## Finding a wanted effective electron mass among crystals that contain antimony

One candidate at a time, LDA runs in GPAW look for a crystal among 10 crystals that contain antimony with an effective electron mass of 0.33 mₑ, within 0.01 mₑ. All crystal structures had been relaxed with another method, PBE, before these runs. Each candidate's minimum direct gap, taken from earlier calculations:

```
candidate      structure  minimum direct gap (eV)
TaFeSb      half-Heusler                      1.3
Al4Sb2AsP             Pm                      0.8
AlBSbAs              R3m                      1.1
PbSbAsO6            P312                      2.3
Al3SbAs2            P3m1                      0.4
Al6Sb2As3P            Cm                      0.9
Ta3SbO10              Pm                      1.6
B4Sb2AsP              Pm                      0.7
KSbS2               R-3m                      1.3
Ca2SbF              R-3m                      0.7
```

For crystals that contain antimony, earlier results suggest that the effective electron mass is mostly larger where the minimum direct gap is larger, so the choice follows the minimum direct gap.

First candidate: Al3SbAs2, with an effective electron mass of 0.08 mₑ. To go up, the next choice is TaFeSb, whose minimum direct gap of 1.3 eV is larger. It gives 0.33 mₑ. That matches the target of 0.33 mₑ, so this is the crystal sought, found after two runs.